### Finding the biaxial strain in the (001) plane that gives LaGdPd4 (F-43m) the strain normal to the plane we want

Which biaxial strain in the (001) plane gives LaGdPd4 (F-43m) a strain normal to the plane of 1.874 %, to within 0.300 %? We find out by calculating with PET-OMat-S in UPET. The settings we can actually compute are -2, -1, +1 and +2 %, and that is the full list.

Running first at -2 %, we get 2.740 %. Right now we are too high. Here the physics helps: a crystal that is stretched in a plane usually gets thinner across it. That points us to +1 %, which gives -1.298 %.

If we draw a straight line through the last two points, it reaches the target near -1.4 %. We run the closest available setting, -1 %, and get 1.343 %. The target of 1.874 % falls between the results for -2 % and -1 %, two neighbouring settings, but neither result lands within the tolerance. The closer one is -1 %, at 1.343 %. If we draw a straight line between the two results, it reaches 1.874 % at about -1.4 %.